Calculations with PBE in VASP were used to find the biaxial strain in the (0001) plane at which ZnAl (R-3m) has a volume per atom of 16.095 Å³, within 0.040 Å³. The accessible settings are restricted to 0, +1, +2 and +3 %.

The starting point was +1 %, which gave 16.012 Å³.

So far the result is too low. It is known that stretching a crystal usually gives it more volume. The search therefore moves to +3 %. There the value is 16.360 Å³.

Since the results at +1 % and +3 % bracket the target, we next ran at +2 %, which lies between them, and obtained 16.208 Å³.

No available setting meets the tolerance. The results for +1 % and +2 %, two adjacent settings, lie on either side of 16.095 Å³. The better of these is +1 %, giving 16.012 Å³. Interpolating linearly between them, the target would be reached at about +1.4 %.